Goal: find the share of S replaced by Sb that brings the lattice parameter c of PtTeS (P3m1) to 4.828 Å within 0.003 Å, using LDA calculations in SIESTA 5.4.2. For this check, calculations are possible at 0, 11.11, 16.67 and 25 % only, and I cannot add intermediate settings.

My first setting was 25 %, which gives 4.935 Å.

The first run was at the end of the setting range, and its value was too high. With only one direction left, I moved to 16.67 %, which gave 4.838 Å.

Closer, but still short of the target. Going further, to 11.11 %, gives 4.830 Å.

This value is acceptable, and I stopped the search.